The aim is to find, among 15 crystals of space group P3m1, a crystal whose density of states near the Fermi level is 0.43 states/eV per atom within 0.01 states/eV per atom. Each candidate is calculated in turn with LDA in GPAW. The geometries used here come from an earlier relaxation with rev-vdW-DF2. The table gives the known mean atomic mass for every candidate.

```json
[
  {"candidate": "GaInSbCl", "mean atomic mass (u)": 85.4},
  {"candidate": "Ga3InSbN3", "mean atomic mass (u)": 61.0},
  {"candidate": "TaGeSnC", "mean atomic mass (u)": 96.1},
  {"candidate": "AlAgSb2Se5", "mean atomic mass (u)": 85.9},
  {"candidate": "HfWSe4", "mean atomic mass (u)": 113.0},
  {"candidate": "TiW2Se3S3", "mean atomic mass (u)": 83.2},
  {"candidate": "SiGe4C3", "mean atomic mass (u)": 44.3},
  {"candidate": "ZrSi4Ge2C3", "mean atomic mass (u)": 38.5},
  {"candidate": "NbMoSnSe6", "mean atomic mass (u)": 86.8},
  {"candidate": "Al2B2AsN3", "mean atomic mass (u)": 24.1},
  {"candidate": "Si5GeC4", "mean atomic mass (u)": 26.1},
  {"candidate": "TiPbSe2S2", "mean atomic mass (u)": 79.5},
  {"candidate": "CrSbS3", "mean atomic mass (u)": 54.0},
  {"candidate": "SiSn4C3", "mean atomic mass (u)": 67.4},
  {"candidate": "TaSnTe3Se", "mean atomic mass (u)": 126.9}
]
```

We rely on a trend found in earlier results for crystals of space group P3m1. A higher mean atomic mass there mostly comes with a higher density of states near the Fermi level. This trend informs which candidate to try.

For SiSn4C3, the first candidate, the density of states near the Fermi level is 0.32 states/eV per atom. Too low a result calls for a higher mean atomic mass. The candidate AlAgSb2Se5, at 85.9 u, gives 0.16 states/eV per atom. The rule of thumb fails for AlAgSb2Se5, whose result moved away from the target. The mean atomic mass does not account for everything. Since the value is too low, TaSnTe3Se is taken next for its higher mean atomic mass of 126.9 u. The result is 0.82 states/eV per atom. From a straight line through the last two results, the target lies at a mean atomic mass of about 102.7 u. The next candidate is TaGeSnC, with 96.1 u. Its result is 0.51 states/eV per atom. Drawing a straight line through the last two results gives a mean atomic mass near 88.2 u. NbMoSnSe6, with a mean atomic mass of 86.8 u, is the nearest candidate left and yields 0.43 states/eV per atom. This crystal meets the target within the tolerance. The search is complete.